## The thickness of a film with (110) faces at which LiPN2 (I-42d) attains a specified ionisation energy

The aim is to find the thickness of a film with (110) faces at which LiPN2 (I-42d) attains an ionisation energy of 6.629 eV (tolerance 0.020 eV). Calculations with HSE06@PBE in GPAW are used to answer this. The crystal structures had been relaxed beforehand with PBE. Calculations are available only at the following settings: 4.8, 6.4, 8.1 and 9.7 Å.

A first calculation is made at 6.4 Å, with the result 6.899 eV. The first value lies above the target. To determine which way to proceed, a second calculation is made at 4.8 Å, giving 6.623 eV. The target of 6.629 eV is met at 4.8 Å, with 6.623 eV. The search took two runs.